One candidate at a time, SCAN calculations in VASP give the band gap of 11 crystals that contain oxygen, until one reaches 6.8 eV within 0.2 eV. All structures were taken after a relaxation with r2SCAN.

Below, the mean atomic mass is listed for each candidate. These values are already known.

```
candidate,mean atomic mass (u)
BaSrTaSnO6 (P4/mmm),62.06
Hf3GeO8 (P-4m2),61.34
AlBO3 (R-3c),17.16
ZrHfCd2O6 (Fm-3m),59.05
TiNbPb2O6 (P4/mmm),65.12
CaSn2PbO6 (I-42m),58.07
Ba2PbO4 (Pbam),77.98
SnSiO4 (P-42_1m),35.13
Si2SbAs3O14 (P3),31.33
WMoO6 (P4/mmm),46.97
Ba2CaZr3O9 (P-3m1),48.83
```

For crystals that contain oxygen, previous calculations show a trend: as the mean atomic mass rises, the band gap mostly falls. A higher mean atomic mass therefore suggests a smaller band gap. The first candidate is Si2SbAs3O14, with a band gap of 3.1 eV. The last value is too low. A lower mean atomic mass points to AlBO3, at 17.16 u, which gives 6.8 eV. With a value this close to the target of 6.8 eV, this crystal is the answer, found after two runs.